Worked example: searching crystals of two elements for a target Debye temperature

We are looking for a Debye temperature of 318.54 K, within 20.00 K, among 14 crystals of two elements. The Debye temperature is calculated for one crystal at a time, with PBEsol in CP2K. To guide the choice, we use the mean atomic mass, which is known for all candidates:

\begin{tabular}{lrr}
\hline
candidate & structure & mean atomic mass (u) \\
\hline
TiN & rock salt & 30.94 \\
CuI & zinc blende & 95.22 \\
InAs & rock salt & 94.87 \\
Rh2As & antifluorite & 93.58 \\
LaSe & rock salt & 108.94 \\
ZrAg & P4/nmm & 99.55 \\
SnPb & P4/mmm & 162.95 \\
GeTe & NiAs type & 100.11 \\
SnC & zinc blende & 65.36 \\
InP & rock salt & 72.90 \\
In2Pt & antifluorite & 141.57 \\
LaSb & rock salt & 130.34 \\
SrCl2 & fluorite & 52.84 \\
HfB2 & P6/mmm & 66.70 \\
\hline
\end{tabular}

To choose the next candidate, we use a trend from earlier results for crystals of two elements: where the mean atomic mass is higher, the Debye temperature is mostly lower.

Starting with GeTe, we get 241.21 K. Since the result is too low, Rh2As comes next. Its mean atomic mass of 93.58 u is lower. The calculation gives 379.00 K. Too high a result points to a higher mean atomic mass, and ZrAg, at 99.55 u, is calculated next, yielding 310.73 K. The result is close enough, so the search can stop here with this crystal.